Our task is to locate the isotropic strain that brings the band gap of ZnO (wurtzite) to 0.66 eV, within 0.01 eV, by means of LDA calculations in the unnamed plane-wave code. Runs may be carried out at 0, +0.6, +1.2, +1.8, +2.4 and +3 %, and at no other settings.

Starting at +1.2 %, we obtain 0.74 eV. This is too high. With a single run the direction is not yet known, so a second run is made at +2.4 %. It gives 0.69 eV. A linear estimate from the last two results places the target near +3.12 %. We therefore run at +3 %, the nearest setting available, and obtain 0.66 eV. This agrees with the target within the tolerance, and the search concludes.